**Which thickness of a film with (110) faces sets the electron affinity of K2PtCl6 (Fm-3m) to a given value**

The aim is the thickness of a film with (110) faces at which K2PtCl6 (Fm-3m) has an electron affinity of 4.884 eV (tolerance 0.030 eV). Runs were done with PBEsol in Quantum ESPRESSO. Only 3.4, 6.9, 10.3 and 13.7 Å can be run, and nothing in between.

A first run at 13.7 Å yields 5.186 eV. Too high at the extreme setting means the remaining settings are all on one side. The next run uses 6.9 Å and returns 4.876 eV. That is within the tolerance of the target, so the search stops here after two runs.